## Crystals of space group P4/mmm that contain platinum: identification of a crystal with a target Young's modulus

The task is to find which of 10 crystals of space group P4/mmm that contain platinum has a Young's modulus of 289.5 GPa, within 7.0 GPa. The Young's modulus is calculated for one candidate at a time with PBEsol in the unnamed plane-wave code. Values of volume per atom for each candidate, from earlier calculations, are listed below.

```
candidate  volume per atom (Å³)
CoNiPt4                   13.63
TaAlPt2                   15.06
Mg2TaPt3                  15.56
AuPt                      15.96
MgPt2W                    15.29
Be2PtRu                   10.80
CoPt                      12.95
PtWMo2                    15.20
Al5Co4Pt                  11.87
Ag2PtIr                   15.51
```

In earlier results for crystals of space group P4/mmm that contain platinum, volume per atom and Young's modulus mostly change in opposite directions. Candidates are chosen accordingly.

1. The first candidate is AuPt. Its Young's modulus comes out as 109.7 GPa.
2. Below target. Next is CoPt, with a smaller volume per atom (12.95 Å³). Result: 324.6 GPa.
3. A linear estimate from the last two results gives a volume per atom of roughly 13.44 Å³. The closest remaining candidate is CoNiPt4 (13.63 Å³), with a result of 287.3 GPa.

This is the required crystal. The search is complete after three runs.